## Finding the biaxial strain in the (10-10) plane at which Be (hcp) reaches a set in-plane stress

At which biaxial strain in the (10-10) plane does the in-plane stress of Be (hcp) come to −6.458 GPa? The tolerance is 0.600 GPa. Runs are done with MACE-MPA-0 in MACE. The available settings are -1.5, -0.75, +0.75 and +1.5 %. No others can be run.

The search starts at +1.5 %, which gives 4.954 GPa.

More stretching needs more tensile stress. The value so far is too high. So +0.75 % is tried next. It gives 2.651 GPa.

The last two points on a straight line give about −2.22 % for the target. The run goes to −1.5 %, the nearest option, and gives −6.215 GPa.

This is close enough. The search is complete after three runs.